**Determination of the pressure at which Co3IrSi3Ge (R3) attains a specified lattice parameter c**

At which pressure does the lattice parameter c of Co3IrSi3Ge (R3) come to 7.975 Å, to within 0.004 Å? This is answered here by PBE calculations using SIESTA 5.4.2. No settings other than 0, 2.5, 5 and 7.5 GPa are available for runs.

Starting at 0 GPa, the calculation yields 8.031 Å. The current value being too high, the next setting is taken on the side indicated by the fact that pressure usually shortens the lattice parameters. At 2.5 GPa, 8.001 Å is found.

A straight line through the last two runs reaches the target at about 4.7 GPa. The nearest available setting, 5 GPa, gives 7.974 Å. With this result inside the tolerance, the search is complete after three runs.